This section identifies which of 9 crystals of space group P-3m1 reaches a volume per atom of 8.68 Å³ to within 1.00 Å³. Each candidate is calculated in turn with PBE in the unnamed plane-wave code. The table below gives the known mean atomic mass for every candidate.

```
candidate  mean atomic mass (u)
Sb                       121.76
ZrAl5N6                   25.85
Sc3I2                     77.73
Zr2Pd2Te3                111.16
YSc2Pt2                  113.80
PbF2                      81.73
NbMoTe4                  116.54
MnCu2                     60.68
Cs2Zr2Ru                 109.87
```

For crystals of space group P-3m1, earlier results indicate that the volume per atom is mostly larger where the mean atomic mass is higher. This trend guides the search.

The first candidate is NbMoTe4, with a calculated volume per atom of 28.16 Å³. This is above the target, so a crystal with a lower mean atomic mass is next: MnCu2, with 60.68 u. It gives 11.55 Å³. Being above the target, the result calls for a lower mean atomic mass. The next candidate, ZrAl5N6 at 25.85 u, gives 9.10 Å³. The search is thus complete after three runs, with this crystal as the result.